### Locating a wanted density of states near the Fermi level among crystals that contain niobium

Among 9 crystals that contain niobium, the aim is to find a crystal with a density of states near the Fermi level of 0.580 states/eV per atom, within 0.030 states/eV per atom. The calculations use LAK in VASP 6.6.1 and treat one candidate at a time. The crystal structures had been relaxed with LDA before these calculations.

The candidates are listed below together with their known mean atomic masses.

| candidate | mean atomic mass (u) |
|---|---|
| TaNbRu6 (P4/mmm) | 110.0 |
| NbCo6Mo (P4/mmm) | 67.8 |
| NbNi4Ge3 (Pm) | 68.2 |
| NbRuO4 (Cmmm) | 43.0 |
| TaNbCo6 (P4/mmm) | 78.4 |
| La2ScNb (Pmm2) | 103.9 |
| Sr2NbPbO6 (P4/mmm) | 57.1 |
| Lu2ScNb (Pmm2) | 122.0 |
| Ti4NbN5 (R-3m) | 35.4 |

In earlier results for crystals that contain niobium, a higher density of states near the Fermi level is mostly found together with a higher mean atomic mass. This helps in picking the next candidate.

The first candidate is TaNbRu6, and its density of states near the Fermi level comes out as 1.011 states/eV per atom.

With the value too high, a candidate with a lower mean atomic mass follows. NbNi4Ge3, whose mean atomic mass is 68.2 u, gives 0.555 states/eV per atom.

The target of 0.580 states/eV per atom is met by NbNi4Ge3, with 0.555 states/eV per atom, after two runs.